**Finding the biaxial strain in the (0001) plane at which Ge (P6_3/mmc) reaches a target maximum zone-centre phonon frequency without LO shift**

The task is to find the biaxial strain in the (0001) plane at which Ge (P6_3/mmc) has a maximum zone-centre phonon frequency without LO shift of 201.7 cm⁻¹, to within 1.0 cm⁻¹. Calculations with CHGNet 0.3.0, performed in the chgnet package, provide the answer. Each run must use one of the following settings: 0, +0.75, +1.5 and +2.25 %.

A first calculation is made at 0 %. The result is 185.3 cm⁻¹. An extreme setting was tried first. Its result falls short of the target, which leaves settings on one side only. Next: +0.75 %, with 185.4 cm⁻¹. Since the previous step did not go far enough, the search continues at +2.25 %, with the result 205.3 cm⁻¹. The target is bracketed by the runs at +0.75 % and +2.25 %. A run at +1.5 %, which lies between them, gives 201.3 cm⁻¹. The result falls within the tolerance, and the search stops after four runs.